### Locating a prescribed band gap within crystals of space group C2

Which of 13 crystals of space group C2 has a band gap of 0.9 eV, within 0.2 eV? The band gap is calculated with r2SCAN in VASP, one candidate at a time. The structures used here come from a prior relaxation with PBE.

Candidates, with their mean atomic mass as already known:

| candidate | mean atomic mass (u) |
|---|---|
| HfTi2O6 | 41.14 |
| BiSbS3 | 85.38 |
| Li4ZrPbO6 | 35.18 |
| TaNbN2 | 75.47 |
| In2CdTe2Se2 | 107.88 |
| ZrSiO4 | 30.55 |
| Hf2NbAl3C6 | 50.24 |
| Ti3GeO8 | 28.69 |
| Hf2Nb4C5 | 71.70 |
| Ag6TeSI2 | 106.07 |
| BiSbTe3 | 142.71 |
| GaIn10Sn | 111.39 |
| CdSi2GeO7 | 32.11 |

For crystals of space group C2, earlier results link a higher mean atomic mass to a smaller band gap in most cases. Candidates are chosen with this in mind. First, BiSbS3 is calculated. Result: 1.5 eV. Since the value is above the target, the search moves to a higher mean atomic mass. Ag6TeSI2, at 106.07 u, yields 0.8 eV. The crystal meets the criterion, so no further candidate is needed. Total: two runs.